We now ask at which thickness of a film with (110) faces the minimum direct gap of HgTe (zinc blende) reaches 0.845 eV, to within 0.050 eV, and we answer this with calculations using PW91 in PySCF 2.15.1. The starting point for these calculations was a set of structures already relaxed with PBEsol. The calculations, however, can be carried out only at 4.6, 6.9, 9.2 and 11.5 Å, so any answer has to come from among these settings.

Starting at 9.2 Å, we obtain 0.674 eV. The value is below the target, but from one run alone we cannot tell in which direction to go. A second run at 11.5 Å gives 0.442 eV. Since the last step took us away from the target, we try 6.9 Å, on the opposite side, where the calculation gives 0.819 eV. That falls within the tolerance, so no further runs are needed, and the search is complete after three runs.